This brief searches 9 crystals that contain vanadium for a longitudinal speed of sound of 8.9 km/s within 0.1 km/s. Candidates are calculated one by one with GFN1-xTB in tblite. The table gives the known mean atomic mass for every candidate.

```
candidate,structure,mean atomic mass (u)
ZrV3C4,Pm-3m,36.5
TiVC2,Fd-3m,30.7
HfV3C4,Pm-3m,47.4
V4C3,Cmmm,34.3
V3CN2,C2/m,32.1
HfV3C4,C2/m,47.4
HfTiV2C2N2,P4/mmm,47.5
Ti4VC5,R-3m,30.2
Ti2VCN2,C2,31.1
```

Among crystals that contain vanadium, a higher mean atomic mass has mostly gone with a lower longitudinal speed of sound in earlier results. The choice follows this.

Candidate one is Ti2VCN2: 8.2 km/s. The last result is too low, so a crystal with a lower mean atomic mass comes next: Ti4VC5, at 30.2 u. It gives 9.1 km/s. The last result is too high, so a crystal with a higher mean atomic mass comes next: TiVC2, at 30.7 u. It gives 8.6 km/s. Search closed without a match. On the results so far and the rule guiding the search, the wanted crystal should have a mean atomic mass between 30.2 u and 30.7 u, but none of the untried candidates falls within that range. The nearest result was that of Ti4VC5, at 9.1 km/s.